We want to find the biaxial strain in the (001) plane at which In2AsP (P-4m2) has an in-plane stress of 0.931 GPa, give or take 0.200 GPa. To find it, we run PBE in Quantum ESPRESSO 7.5. The set of possible runs is limited to -3, -1.5, +1.5 and +3 %.

At -1.5 %, the first calculation comes out at -1.207 GPa. The current value is too low. It is known that more stretching needs more tensile stress. Following that, the next setting is +3 %, with a result of 2.054 GPa. If we draw a straight line through the last two runs, it reaches the target at about +1.5 %. The nearest setting we can use is +1.5 %, and that gives 1.049 GPa. That is within the tolerance, so the search ends here, after three runs.